**Searching crystals of space group C2/m for a given mean nearest-neighbour distance**

Which of 10 crystals of space group C2/m has a mean nearest-neighbour distance of 2.814 Å, within 0.040 Å? The mean nearest-neighbour distance was calculated for one candidate at a time with PET-OMAD-S in UPET.

Each candidate is listed below together with its known mean atomic mass.

```json
[
  {"candidate": "NbVC2", "mean atomic mass (u)": 42.0},
  {"candidate": "CsK2La3S6", "mean atomic mass (u)": 68.3},
  {"candidate": "Ge6Te3Se2S", "mean atomic mass (u)": 84.0},
  {"candidate": "Zr4CuAg", "mean atomic mass (u)": 89.4},
  {"candidate": "NaCo2AgO4", "mean atomic mass (u)": 39.1},
  {"candidate": "Zr2Hf3TiN6", "mean atomic mass (u)": 70.8},
  {"candidate": "TiAl4", "mean atomic mass (u)": 31.2},
  {"candidate": "ZnAl4SnO8", "mean atomic mass (u)": 30.0},
  {"candidate": "Mg5ZnO6", "mean atomic mass (u)": 23.6},
  {"candidate": "K3La2YTe6", "mean atomic mass (u)": 104.1}
]
```

The selection is guided by earlier results for crystals of space group C2/m: in these, a higher mean atomic mass mostly goes with a larger mean nearest-neighbour distance.

The value obtained for ZnAl4SnO8, the starting candidate, is 1.896 Å. To raise the result, a candidate with a higher mean atomic mass is needed. Zr4CuAg, at 89.4 u, gives 2.874 Å. The last two results define a straight line. It reaches the target at a mean atomic mass of about 85.8 u. Among those left, Ge6Te3Se2S is closest, at 84.0 u, and gives 2.784 Å. The result falls within the tolerance, so this crystal is the one that was looked for, and the search ends after three runs.